Calculations with UPET at the PET-OMAD-S level were used to find the share of P replaced by Ge for which the lattice parameter a of Al2GaInP4 (Pm) lies within 0.010 Å of 6.819 Å. Only a fixed set of settings could be run, namely 0, 6.25, 12.5 and 25 %.

A first run at 6.25 % resulted in 6.846 Å. The value was too high. Since one run alone does not indicate the direction, a second run followed at 0 %, giving 6.816 Å.

The result meets the target of 6.819 Å within the tolerance, which ended the search after two runs. Interpolating between the runs, exactly 6.819 Å would be reached at about 0.63 %.